We looked for a crystal among 10 crystals that contain oxygen whose mean nearest-neighbour distance is 2.168 Å, within 0.010 Å, calculating one candidate at a time using r2SCAN in GPAW 26.7.0. For each candidate the mean atomic mass is already known. It is listed here.

| candidate | structure | mean atomic mass (u) |
|---|---|---|
| GeO2 | Cc | 35 |
| Sr2TaInO6 | Fm-3m | 57 |
| MgTiAl2O6 | P4/mmm | 22 |
| Bi2O3 | P-3m1 | 93 |
| Ba2IrO4 | I4/mmm | 76 |
| HfNb3O8 | Immm | 49 |
| BaSrPt2O6 | P-6m2 | 71 |
| NbO2F | P4/mmm | 36 |
| ScTaO4 | Cmmm | 48 |
| Tl3AsO3 | R3m | 105 |

For crystals that contain oxygen, previous calculations suggest a simple rule: where the mean atomic mass is higher, the mean nearest-neighbour distance is mostly larger. The next candidate is picked accordingly.

1. The search begins with MgTiAl2O6, which gives 1.940 Å.
2. Since the value is too low, the next candidate should have a higher mean atomic mass. That is Sr2TaInO6, at 57 u, and it yields 2.170 Å.

The search is finished: this is the crystal that was sought, found after two runs.